## The band gap of crystals of three elements and the selection of a candidate

The question here is which of 11 crystals of three elements has a band gap of 1.6 eV, within 0.1 eV. The band gap is calculated for one candidate at a time with HSE06 in PySCF. Prior to the calculations reported here, each structure was relaxed with PBEsol.

Each candidate's mean atomic mass is known in advance, as the following table shows.

```
candidate	structure	mean atomic mass (u)
HfSiO4	F-43m	45.1
Al3InP4	Amm2	40.0
TiNF	half-Heusler	27.0
KZnSb	P6_3mc	75.4
Cd2AsCl	P3m1	83.8
TaFeSb	half-Heusler	119.5
AlB3As4	P-43m	44.9
AlInAs2	R3m	72.9
Cd4TeS3	P-43m	84.2
LiGaS2	P-3m1	35.2
K2HI	P4/mmm	51.5
```

The choice of the next candidate draws on earlier results for crystals of three elements: there, a higher mean atomic mass mostly accompanies a smaller band gap.

The first candidate is LiGaS2, with a band gap of 2.3 eV.

Since the value is too high, a crystal with a higher mean atomic mass is chosen next. This is HfSiO4, with 45.1 u, and it gives 7.3 eV.

With HfSiO4, the result departs from the target rather than approaching it, so mean atomic mass does not account for everything. The search proceeds. With the value too high, TaFeSb follows, having a higher mean atomic mass of 119.5 u. It gives 1.6 eV.

This crystal is therefore the one that was sought.